Here we search for the strain along [001] under uniaxial stress that brings the minimum direct gap of AlCuS2 (I-42d) to 2.603 eV, to within 0.010 eV. Each trial is a calculation with PBEsol+D3(BJ)+U in VASP. Only 0, +1, +2 and +3 % are available as settings for the runs, and any answer must be chosen from among them.

Our first calculation, at 0 %, yields 2.376 eV. Since the first run sat at the edge of the available settings and its value was too low, all remaining candidates lie on one side. Of these, +2 % comes next, and it gives 2.521 eV. A straight line through the last two runs reaches the target at about +3.1 %. The nearest setting available is +3 %, and it gives 2.600 eV. This is close enough to 2.603 eV to count as a match, so no further runs are needed. In total we made three runs.